For Si (C2/m), we ask which share of Si replaced by C gives a mean nearest-neighbour distance of 1.80 Å, with a tolerance of 0.04 Å, and answer it with PET-OMAD-S runs in UPET. Runs can be performed at 0, 12.5, 50, 75 and 100 %, but not at any intermediate setting.

Our first run is at 100 % and gives 1.52 Å. A value that is too low at an end setting leaves only one direction open. Moving that way, we try 50 % next and find 1.80 Å. That result meets the target of 1.80 Å within the tolerance, and we stop after two runs.